# Finding the biaxial strain in the (110) plane that gives HgZnTe2 (P-4m2) a chosen volume per atom

The volume per atom of HgZnTe2 (P-4m2) is to be brought to 33.4 Å³, within 0.1 Å³, by choosing the biaxial strain in the (110) plane. PBE calculations in VASP 6.6.1 are used. Calculations are available only at -3, -1.5, 0, +1.5 and +3 %.

At 0 %, the first result is 33.0 Å³. The last result was too low. In general, stretching a crystal usually gives it more volume. This led to +3 % as the next setting, with a result of 33.7 Å³. A linear estimate from the last two runs puts the target near +1.7 %. The closest setting is +1.5 %, which gives 33.4 Å³. This is within the tolerance, and the search ended.